### Uniaxial stress of HfCo6Ge6 (P6/mmm) as a function of strain along [11-20] under uniaxial stress

For HfCo6Ge6 (P6/mmm), which strain along [11-20] under uniaxial stress gives a uniaxial stress of -2.53 GPa within 0.60 GPa? Calculations with PBEsol in VASP decide. Runs can be made only at -2, -1, +1 and +2 %.

Run 1 (+1 %): 2.71 GPa.

The value so far is too high. Since more stretching needs more tensile stress, the next setting is -2 %, on the side this indicates. It gives -5.98 GPa.

By a straight line through the last two points, the target lies at about -0.8 %. Next run at -1 %, the nearest possible setting, gives -2.90 GPa.

The result lies within the tolerance around the target -2.53 GPa. The search stops after three runs.